### Selecting the thickness of a film with (001) faces for a given density of states near the Fermi level in MoSi2 (I4/mmm)

The aim is to determine the thickness of a film with (001) faces at which the density of states near the Fermi level of MoSi2 (I4/mmm) reaches 0.243 states/eV per atom to within 0.040 states/eV per atom. The question is addressed through calculations with PBEsol in SIESTA 5.4.2. Runs were possible at 3.9, 7.8, 11.7 and 15.6 Å only, and the discussion below is confined to these settings.

A first run is made at 3.9 Å, yielding 1.227 states/eV per atom. The value obtained at the extreme setting used first is too high. This leaves only the settings on one side to be examined, beginning with 7.8 Å, for which the calculation gives 0.471 states/eV per atom. Proceeding in the same direction, as the last step was insufficient, the next run at 15.6 Å yields 0.248 states/eV per atom. The result agrees with the target of 0.243 states/eV per atom to within the tolerance, so no further runs are required.

The table that follows records each run in turn, from the first to the last.

```
thickness (Å)	DOS within 0.2 eV of the Fermi level (states/eV per atom)
3.9	1.227
7.8	0.471
15.6	0.248
```